## Selecting from crystals of space group Pm that contain phosphorus by volume per atom

This section searches 10 crystals of space group Pm that contain phosphorus for one with a volume per atom of 23.10 Å³, within 0.05 Å³, calculating one candidate at a time with GFN1-xTB in tblite. Below, each candidate appears with its known mean atomic mass.

```
candidate     mean atomic mass (u)
In3AsP2                         80
AlGaIn2P4                       56
Al3GaP4                         34
AlGaInP3                        51
AlGa5As5P                       65
Al3InAs2P2                      51
Ga8As3P5                        59
Al2Ga2SbAsP2                    57
Ga3InAs2P2                      67
Al2GaInP4                       45
```

Among crystals of space group Pm that contain phosphorus, a higher mean atomic mass has mostly gone with a larger volume per atom in earlier results, and the search uses this as a guide.

The search begins with AlGaIn2P4, which gives 23.88 Å³.

For AlGaInP3, chosen for its lower mean atomic mass of 51 u after a result that was too high, the calculation gives 23.09 Å³.

Since the result falls within the tolerance of the target, this crystal is the answer and the search ends.